The target here is a Fermi velocity of 6.90 ×10⁵ m/s for LiPd2Ge (Heusler), accepted within 0.02 ×10⁵ m/s. Runs at different values of the strain along [001] under uniaxial stress are calculated with PBEsol in the unnamed code until one meets it. No run can be made at settings other than -3, -2, -1 and 0 %.

The search starts at 0 %, where the result is 7.18 ×10⁵ m/s.

Because the first run was made at an extreme setting and came out too high, every remaining choice lies on one side of it. The workflow therefore moves to -2 %, and this run returns 6.90 ×10⁵ m/s.

This value matches 6.90 ×10⁵ m/s within the tolerance, which ends the search.